Among 12 crystals that contain aluminium, one is wanted with a density of 5.28 g/cm³, give or take 0.20 g/cm³. The density comes from PBE calculations in VASP 6.6.1, run for one candidate at a time. Each candidate's mean atomic mass is already available, as listed here.

```
candidate            mean atomic mass (u)
Al2CO (P-6m2)                          20
NaAlSiO4 (P6_3)                        20
BaLuAl4Ge4 (P2/m)                      71
Al2Ga4As3P3 (P-4m2)                    54
AlGaIn3Sb4As (Cm)                     100
AlB5Sb6 (P3m1)                         68
Al5Co2Ru3 (P2/m)                       56
AlAuTe2 (I4/mcm)                      120
ZnAlCuBi2 (Pmmm)                      115
Al2Ga3AsP4 (Imm2)                      46
Al4Ni2RhRu (R-3m)                      54
AlGa3Sb3P (P3m1)                       79
```

Earlier results for crystals that contain aluminium show that those with a higher mean atomic mass mostly have a higher density, which helps guide the choice.

The first candidate is NaAlSiO4, and its density comes out as 2.33 g/cm³. That is too low, so the next candidate has a higher mean atomic mass: BaLuAl4Ge4, with 71 u. It gives 5.17 g/cm³. This crystal is within the tolerance, and the search is complete.